I wanted to know at which biaxial strain in the (010) plane the band gap of ZnSiN2 (Pna2_1) reaches 3.031 eV, within 0.020 eV. I answered this with calculations using PBE in VASP. My runs can be set up at -2, -1, 0, +1 and +2 % and nowhere else.

The first run, at 0 %, gives 3.202 eV. Too high, but from one run alone I could not tell which way to move. A second run at -1 % gives 3.272 eV.

Taking the last two runs and joining them by a straight line gives about +2.4 % for the target. Running +2 %, the closest available, gives 3.018 eV. That result lies close enough to the target of 3.031 eV, and the search stops after three runs.